### Screening crystals of space group Pmmm for a prescribed transverse speed of sound

Calculations with PET-OMat-S in UPET are used to search 11 crystals of space group Pmmm for one with a transverse speed of sound of 1.70 km/s, within 0.03 km/s. Only one candidate is calculated at a time. For each candidate, the volume per atom has been calculated previously. These values are collected in the table.

\begin{tabular}{lr}
\hline
candidate & volume per atom (Å³) \\
\hline
Fe3Pd4Pt & 14.28 \\
TiTaCu2 & 14.69 \\
CaLiAlAs2 & 26.94 \\
Co3Ag & 12.73 \\
Hf2TiNbSi4 & 16.56 \\
Rb3NaH4 & 24.34 \\
YSc2GaN4 & 11.98 \\
CuPd3 & 14.53 \\
Ta2AlIr & 16.29 \\
MnFe2Ni5Pt4 & 12.93 \\
NiCuAgSn & 15.36 \\
\hline
\end{tabular}

For crystals of space group Pmmm, earlier results indicate that the transverse speed of sound is mostly lower where the volume per atom is larger. This trend is used in choosing the next candidate. A first calculation is made for Co3Ag, giving 2.54 km/s. Since the result exceeds the target, the next candidate should have a larger volume per atom. Hf2TiNbSi4 is chosen (16.56 Å³), and 2.47 km/s is obtained. A value above the target calls for a crystal with a larger volume per atom. The choice falls on Rb3NaH4 (24.34 Å³), which yields 1.71 km/s. The crystal sought has thus been found, after three runs.